Searching crystals of space group Cm that contain nitrogen for a wanted Young's modulus

I looked for a Young's modulus of 192.07 GPa, within 20.00 GPa, among 11 crystals of space group Cm that contain nitrogen. Each candidate was calculated in turn, using GFN1-xTB in tblite. Earlier calculations give the volume per atom for each candidate:

```
candidate,volume per atom (Å³)
Al4In4P7N,22.617
AlGa6As5N2,19.992
Al6GaAs6N,20.130
HfTi5C3N3,9.809
AlB4AsN4,12.445
B8P3N5,8.104
GaB3P2N2,10.724
B3AsN2,10.277
ScGa4InN6,12.603
B4PN3,7.425
B5P4N,10.619
```

Earlier results help here. For crystals of space group Cm that contain nitrogen, those with a larger volume per atom mostly show a lower Young's modulus. So the volume per atom guides the search.

1. The first candidate was AlGa6As5N2. Its Young's modulus came out at 84.22 GPa.
2. That falls short. A crystal with a smaller volume per atom should help, so I ran ScGa4InN6, whose volume per atom is 12.603 Å³. It gave 96.59 GPa.
3. That is too low, so I picked a crystal with a smaller volume per atom: HfTi5C3N3, at 9.809 Å³. It gave 306.08 GPa.
4. A straight line through the two latest results hits the target at a volume per atom of about 11.330 Å³. The best match left is GaB3P2N2, at 10.724 Å³, and it gave 204.95 GPa.

That matches 192.07 GPa within the tolerance. This is the one. It took four runs.